Search for a target ionisation energy among films that contain barium

Among 12 films that contain barium, the one with an ionisation energy of 7.097 eV, within 0.100 eV, is sought. Candidates are calculated one after another with PBEsol, using VASP. The band gap of each candidate, known from earlier calculations, is listed in the following table.

\begin{tabular}{lrrr}
\hline
candidate & crystal structure & film & band gap (eV) \\
\hline
BaPbH6(11-20) & R-3m & 7.2 Å & 0.45 \\
Ba2SnO4(001) & I4/mmm & 6.6 Å & 2.35 \\
Ba2LaTaO6(010) & C2/m & 6.1 Å & 2.27 \\
BaSrCl4(101) & P4/mmm & 8.2 Å & 5.18 \\
BaSeO3(010) & P2\_1/m & 8.5 Å & 3.53 \\
Ba3Lu2O6(101) & I4/mmm & 8.4 Å & 2.72 \\
BaI2(001) & Pnma & 5.3 Å & 4.14 \\
BaZnO2(10-10) & P3\_121 & 6.8 Å & 1.92 \\
BaIF(100) & P4/nmm & 9.2 Å & 3.75 \\
Ba2LiReO6(110) & Fm-3m & 5.7 Å & 2.09 \\
BaSnO2(010) & P2\_1/c & 10.9 Å & 1.92 \\
BaNaBi(10-10) & P-62m & 14.8 Å & 0.34 \\
\hline
\end{tabular}

In selecting candidates, use was made of the observation that films that contain barium with a larger band gap mostly have a higher ionisation energy, according to earlier results. Starting with BaNaBi(10-10), the calculated value is 2.742 eV. To raise the result, a candidate with a larger band gap is selected: BaI2(001) (4.14 eV), giving 6.800 eV. This result is too low, so a crystal with a larger band gap is taken next: BaSrCl4(101), with 5.18 eV. It gives 7.058 eV. Its value lies within the tolerance, and it is thus the crystal sought.